We ask which of 12 crystals of space group I-4m2 has an effective hole mass of 0.47 mₑ, within 0.01 mₑ, and calculate the effective hole mass one candidate at a time with PBEsol+D3 in SIESTA. Each candidate already has a calculated minimum direct gap, shown in the table.

<table>
<tr><th>candidate</th><th>minimum direct gap (eV)</th></tr>
<tr><td>Mg2HgSe2S</td><td>1.274</td></tr>
<tr><td>Al3SbAs2</td><td>1.201</td></tr>
<tr><td>Mg3Te2S</td><td>2.266</td></tr>
<tr><td>Al3As2P</td><td>1.751</td></tr>
<tr><td>Cd3Te2S</td><td>0.730</td></tr>
<tr><td>Zn3Te2S</td><td>1.317</td></tr>
<tr><td>Cd3SeS2</td><td>1.025</td></tr>
<tr><td>Mg2HgTe2Se</td><td>0.996</td></tr>
<tr><td>Zn3SeS2</td><td>2.082</td></tr>
<tr><td>Cd5TeSe2S2</td><td>0.636</td></tr>
<tr><td>Al2GaAs3</td><td>1.355</td></tr>
<tr><td>Zn2HgTe2Se</td><td>0.369</td></tr>
</table>

The choice follows a trend in earlier results for crystals of space group I-4m2: a larger minimum direct gap usually comes with a larger effective hole mass.

For Cd3Te2S, the first candidate, we obtain an effective hole mass of 0.18 mₑ.

The value falls short, so we move to Mg3Te2S, with a larger minimum direct gap of 2.266 eV. It returns 0.47 mₑ.

With this result the search finds its crystal and stops after two runs.